# Finding the strain along [100] under uniaxial stress that gives Cd4PTe2Br (Pmm2) a set minimum direct gap

We sought the strain along [100] under uniaxial stress at which the minimum direct gap of Cd4PTe2Br (Pmm2) reached 0.335 eV to within 0.007 eV, using PBE calculations in VASP 6.6.1. Runs were possible only at 0, +0.8, +1.6 and +2.4 %.

A first run at 0 % gave 0.315 eV.

With the first run at one end of the range and its value too low, the remaining settings all lay on one side. We ran +0.8 % next and obtained 0.348 eV. The search ended without a match. 0 % and +0.8 % were adjacent settings whose results bracketed 0.335 eV, yet both fell outside the tolerance. +0.8 % came closest with 0.348 eV. Linear interpolation put the target at roughly +0.48 %.